Which pressure brings the minimum direct gap of Na2WO4 (spinel) to 5.156 eV, within 0.030 eV? Calculations with PBEsol, carried out in CP2K, settle this. The calculations start from structures relaxed with another method, PBE. Calculations can be run only at the settings 0, 5, 10 and 20 GPa.

The first run, at 0 GPa, gives 4.712 eV. The opening run sat at one end of the range of settings. Its value is too low. This leaves only the settings on one side. The search continues with 10 GPa, which yields 5.138 eV. With this result the target is met within the tolerance. In total the search took two runs.